Worked example: which biaxial strain in the (001) plane yields the wanted density for TaW2Mo2 (C2/m)

The density of TaW2Mo2 (C2/m) depends on the biaxial strain in the (001) plane. We look for the biaxial strain in the (001) plane at which it equals 15.202 g/cm³, within 0.020 g/cm³. All runs use PBEsol in VASP 6.6.1. Runs are possible only at the settings -0.8, 0, +0.8 and +1.6 %.

At 0 %, the calculation gives 15.470 g/cm³. The value so far is too high. We know that stretching a crystal usually lowers its density. This tells us which side to search. The next setting is +0.8 %, and it gives 15.342 g/cm³. We draw a straight line through the last two results. It meets the target near +1.68 %. We run at +1.6 %, the closest setting, and get 15.209 g/cm³. This lies within the tolerance, so we are done.